### Films with (001) faces: selection by ionisation energy

Among 11 films with (001) faces, one with an ionisation energy of 6.54 eV (tolerance 0.20 eV) is sought. Candidates are calculated one by one using PBEsol in Quantum ESPRESSO. Earlier calculations give the following values of mean nearest-neighbour distance for the candidates.

| candidate | crystal structure | film | mean nearest-neighbour distance (Å) |
|---|---|---|---|
| Sc3Al2N5(001) | Immm | 22.8 Å | 2.0881 |
| Cd2P3I(001) | C2/c | 3.7 Å | 2.4289 |
| Sr2PdO3(001) | Immm | 12.7 Å | 2.1679 |
| RbLiF2(001) | C2/c | 11.6 Å | 2.0408 |
| AlN(001) | rock salt | 10.1 Å | 2.0118 |
| TiSiO4(001) | P2/c | 4.5 Å | 1.7619 |
| MgGeO3(001) | Pnma | 5.0 Å | 1.8641 |
| Ta2ZnO6(001) | P4_2/mnm | 18.3 Å | 1.9285 |
| SiO2(001) | P4_32_12 | 5.3 Å | 1.5676 |
| Li4NF(001) | I4_1/a | 7.4 Å | 1.8939 |
| MoO2(001) | Fd-3m | 8.1 Å | 1.9435 |

Earlier results for films with (001) faces show that those with a larger mean nearest-neighbour distance mostly have a lower ionisation energy. This guides the choice of candidates.

The search begins with Sc3Al2N5(001), for which the result is 3.13 eV. The value falls short of the target. Next is SiO2(001), which has a smaller mean nearest-neighbour distance (1.5676 Å). Result: 7.60 eV. A straight line through the two latest points meets the target near a mean nearest-neighbour distance of 1.6910 Å, so TiSiO4(001) (1.7619 Å) is chosen. Result: 5.90 eV. Result of three runs: the target of 6.54 eV was not reached. According to the data collected and the rule used to choose candidates, the wanted crystal should have its mean nearest-neighbour distance between 1.5676 Å and 1.7619 Å. No untried candidate lies in that interval. The nearest value was 5.90 eV, for TiSiO4(001).